The phonon-limited electron mobility at 300 K across the stress of ScAlN2 (R3m) is to be brought to 47.9 cm²/(V s), within 0.5 cm²/(V s), by varying the strain along [1-100] under uniaxial stress. Each run is a PBEsol calculation in Quantum ESPRESSO. For the mobility, the bands were fitted to HSE06 in VASP, and the electron–phonon couplings come from a GGA in Quantum ESPRESSO. Only the settings -0.5, 0, +0.5 and +1 % are available for runs.

Starting at 0 %, the result is 37.9 cm²/(V s).

The result falls short of the target. A second run, at -0.5 %, shows the direction and gives 37.3 cm²/(V s).

The step went in the wrong direction. A run on the other side, at +0.5 %, yields 42.1 cm²/(V s).

Right direction, too short a step. Going further, to +1 %, gives 47.7 cm²/(V s).

That is within the tolerance. The search stops here, after four runs.